### How I found the biaxial strain in the (001) plane for a chosen density in ZrO2 (P4_2/nmc)

At what biaxial strain in the (001) plane does ZrO2 (P4_2/nmc) reach a density of 6.02 g/cm³, within 0.02 g/cm³? I worked it out with PBEsol calculations in VASP 6.6.1. Runs are only possible at 0, +1.2, +2.4 and +3.6 %, so I'll stick to those.

First I tried +2.4 %. That gives 5.91 g/cm³. The current value is too low. I went to +1.2 % because stretching a crystal usually lowers its density, and that run returned 6.03 g/cm³. That falls inside the tolerance, and the search took two runs in total. I'd expect exactly 6.02 g/cm³ at around +1.30 %, interpolating between the runs.